### Which biaxial strain in the (100) plane gives AlAgS2 (I-42d) the wanted volume per atom

The target was a volume per atom of 20.448 Å³ for AlAgS2 (I-42d), within 0.030 Å³, reached by varying the biaxial strain in the (100) plane. The calculations used PBEsol in GPAW. Runs were possible only at -2, -1, 0, +1 and +2 %.

At +2 %, the first run gave 20.977 Å³. The last value came out too high. As stretching a crystal usually gives it more volume, the appropriate side was clear, and 0 % produced 20.736 Å³.

The last two results, joined by a straight line, pointed to about -2.4 %. The nearest setting was -2 %, which gave 20.462 Å³. The run at -2 % gave 20.462 Å³, which met the target of 20.448 Å³. In total, three runs were made.